At which biaxial strain in the (001) plane does Cu2O (Pn-3m) have a strain normal to the plane of 2.862 %, within 0.300 %? To be answered by PBEsol calculations in GPAW. Runs are available only at -1.5, -0.75, +0.75 and +1.5 %.

First run at -0.75 % gives 1.345 %. Because a crystal that is stretched in a plane usually gets thinner across it, a value that is too low calls for a step toward -1.5 %. Run at -1.5 %: 2.686 %. That meets the tolerance. No further runs needed.